### Ta2CrC3 (Immm): the biaxial strain in the (001) plane for a given mean nearest-neighbour distance

The task is to find the biaxial strain in the (001) plane at which Ta2CrC3 (Immm) has a mean nearest-neighbour distance of 2.1359 Å, within 0.0010 Å. The calculations use PBEsol in VASP 6.6.1. Results can be obtained at -2, -1, 0, +1 and +2 % only.

The search begins at 0 %, which gives 2.1476 Å. So far the value is too high. It is known that stretching a crystal usually moves its atoms apart. This points to -1 % as the next setting. The result is 2.1418 Å. A linear estimate from the last two runs puts the target at about -2.0 %. The closest setting on offer is -2 %. It gives 2.1362 Å. This meets the target of 2.1359 Å. The search took three runs.